## Reaching a wanted volume per atom in CuSn3O4 (P4mm): a scan of the biaxial strain in the (001) plane

The question here is which biaxial strain in the (001) plane brings the volume per atom of CuSn3O4 (P4mm) to 17.161 Å³ within 0.020 Å³. It is answered with rev-vdW-DF2 calculations in VASP. The choice is limited to 0, +1, +2 and +3 %, because runs were possible only at these settings.

A first run at 0 % results in 16.761 Å³.
Up to this point the value was too low. It is known that stretching a crystal usually gives it more volume, so the search moved to +1 % and obtained 16.895 Å³.
A linear estimate based on the last two runs points to about +3.0 %. We therefore run at +3 %, the closest available setting, and obtain 17.153 Å³.
This meets the target within the tolerance, which ended the search.